Using HSE06@PBE in GPAW 26.7.0, the electron affinity of 13 films that contain phosphorus is calculated one candidate at a time until one lies within 0.05 eV of 3.40 eV. All calculations start from structures relaxed with PBEsol.

For each candidate, the band gap from earlier calculations is given in the table.

```json
[
  {"candidate": "Al3In2P5(100)", "crystal structure": "Imm2", "film": "8.0 Å", "band gap (eV)": 2.120},
  {"candidate": "AlInP2(010)", "crystal structure": "Cm", "film": "4.0 Å", "band gap (eV)": 2.864},
  {"candidate": "BeSnP2(110)", "crystal structure": "I-42d", "film": "7.6 Å", "band gap (eV)": 1.262},
  {"candidate": "Ga2In2SbAsP2(11-20)", "crystal structure": "–", "film": "8 Å, Sb at the surface", "band gap (eV)": 1.862},
  {"candidate": "GaP(110)", "crystal structure": "zinc blende", "film": "11.5 Å", "band gap (eV)": 1.780},
  {"candidate": "Ga2AsP(11-20)", "crystal structure": "P3m1", "film": "5.9 Å", "band gap (eV)": 1.524},
  {"candidate": "In2AsP(110)", "crystal structure": "I-42d", "film": "8.5 Å", "band gap (eV)": 1.650},
  {"candidate": "In2PN(110)", "crystal structure": "–", "film": "8 Å, N at the surface", "band gap (eV)": 0.285},
  {"candidate": "Al2Ga2AsP2Cl3(100)", "crystal structure": "–", "film": "10 Å, As at the surface", "band gap (eV)": 2.023},
  {"candidate": "AlGa3As2P2(010)", "crystal structure": "Cm", "film": "7.9 Å", "band gap (eV)": 1.782},
  {"candidate": "Al2InP3(11-20)", "crystal structure": "P3m1", "film": "5.9 Å", "band gap (eV)": 1.272},
  {"candidate": "AlIn3P4(11-20)", "crystal structure": "P3m1", "film": "10.2 Å", "band gap (eV)": 2.168},
  {"candidate": "BaLiGaP2(100)", "crystal structure": "I-4m2", "film": "7.9 Å", "band gap (eV)": 0.682}
]
```

The choice is guided by earlier results for films that contain phosphorus, in which a larger band gap mostly coincides with a smaller electron affinity.

1. The search begins with AlGa3As2P2(010). Its electron affinity is 3.87 eV.
2. This lies above the target. With its larger band gap of 2.168 eV, AlIn3P4(11-20) is calculated next and gives 3.61 eV.
3. This is too high, so a crystal with a larger band gap is next: AlInP2(010), with a band gap of 2.864 eV. It gives 3.40 eV.

This crystal meets the target of 3.40 eV within the tolerance, and the search stops.